**Finding the shear strain between [110] and [001] for a target minimum direct gap in BaHf2PbO6 (P4/mmm)**

The question is at which shear strain between [110] and [001] the minimum direct gap of BaHf2PbO6 (P4/mmm) reaches 3.51 eV, within 0.01 eV. Calculations with PBEsol in VASP answer it. Calculations are available only at 0, +2.25, +4.5 and +6.75 %.

We begin with a run at 0 %. This gives 3.54 eV. With the starting setting at the edge of what is available and its result above the target, the search can only proceed in one direction. It moves to +2.25 %, where the calculation returns 3.51 eV. This value is close enough to 3.51 eV. The search ends after two runs.